The question here is at which biaxial strain in the (0001) plane the band gap of ScGaInN3 (P3m1) reaches 1.469 eV, within 0.009 eV. We answer it with PBEsol calculations in VASP. Only the following settings are available for runs: 0, +0.75, +1.5 and +2.25 %.

At 0 %, the first calculation comes out at 1.540 eV. With the first run at the end of the range already too high, every remaining candidate lies on one side. The workflow picks +1.5 % and obtains 1.465 eV. This meets the target within the tolerance. The search took two runs in total. For exactly 1.469 eV, interpolation between the runs gives a setting of roughly +1.420 %.